Which of 11 crystals that contain scandium has a maximum zone-centre phonon frequency without LO shift of 837.0 cm⁻¹, within 20.0 cm⁻¹? We calculate the maximum zone-centre phonon frequency without LO shift with MACE-MPA-0 in MACE, one candidate at a time.

From earlier calculations, each candidate has the following bulk modulus:

```
candidate,bulk modulus (GPa)
YSc3Ga2N6 (Cm),112.1
Sc2FeBiO6 (R3),154.8
Lu2ScGaS6 (P-6m2),77.0
LaSc3B (Pm-3m),54.1
Sc3PO7 (R3m),112.3
GdScSi4 (I-4m2),85.4
ScNi6AsP3 (P-6m2),157.8
MgScGa3CdO8 (R3m),151.2
ScAlO3 (cubic perovskite),216.4
ScP (rock salt),101.6
Sc2AlGaP4 (P3m1),66.6
```

Earlier results for crystals that contain scandium show that those with a higher bulk modulus mostly have a higher maximum zone-centre phonon frequency without LO shift. We use this to guide the choice. Our first choice, Lu2ScGaS6, yields 365.8 cm⁻¹. The result falls short, so we pick ScNi6AsP3, whose bulk modulus is higher at 157.8 GPa. We obtain 354.3 cm⁻¹. Contrary to the rule of thumb, ScNi6AsP3 takes us further from the target. Clearly, the bulk modulus is not all that counts. Since the value lies below the target, we move to a higher bulk modulus and take ScAlO3, at 216.4 GPa. It yields 844.6 cm⁻¹. This crystal meets the requirement, and we end the search.